We seek the pressure at which CF4 (C2/c) has a volume per atom of 9.4 Å³, to within 0.2 Å³. The volume per atom is calculated with HSE06+D3 using VASP. Consider only 0, 2, 4, 6 and 8 GPa, since runs at any other setting are not possible here.

Start with 0 GPa. The result is 13.2 Å³. With the value too high, the next setting is chosen on the side indicated by the fact that pressure lowers the volume per atom. This is 2 GPa, and the result is 11.3 Å³. A straight line through the last two runs reaches the target at about 4.0 GPa. The nearest available setting is 4 GPa, which gives 10.5 Å³. From the last two runs, a linear estimate gives 6.7 GPa. The run at the nearest setting, 6 GPa, yields 9.9 Å³. The line through the two most recent results meets the target at roughly 7.7 GPa. Rounded to an available setting, this is 8 GPa, giving 9.5 Å³. The value is accepted. In total, five runs were made.